Which of 11 crystals of four elements has a formation energy of -0.4035 eV/atom, within 0.1000 eV/atom? The formation energy is calculated with WC in Quantum ESPRESSO, one candidate at a time.

Table of volumes per atom for the candidates, taken from earlier calculations:

```
candidate   structure  volume per atom (Å³)
BaSbClO2         Cmcm                 20.50
ScAl2B3N6        P31m                  8.82
La2ScAlO6         R-3                 11.94
AlGaAsP          Pmm2                 21.51
YAlCO          P6_3mc                 13.25
SiGeC4N8        P-43m                 22.27
MgZnHgS3         P3m1                 22.36
LaScAl2O6         R32                 10.26
AlGa2SbAs2       P3m1                 24.83
GaInAsP          Pmm2                 23.97
YAgTeS           Pmm2                 24.63
```

For crystals of four elements, a larger volume per atom has mostly gone with a higher formation energy in earlier results. This guides the choice here. First candidate: SiGeC4N8, formation energy 0.0047 eV/atom. The value is too high, so the next pick has a smaller volume per atom. BaSbClO2, with 20.50 Å³, gives -2.1359 eV/atom. The last two results, joined by a straight line, meet the target at a volume per atom of about 21.93 Å³. Of the remaining crystals, AlGaAsP (21.51 Å³) is closest. It gives -0.4296 eV/atom. This is the crystal sought (target -0.4035 eV/atom). Search stopped after three runs.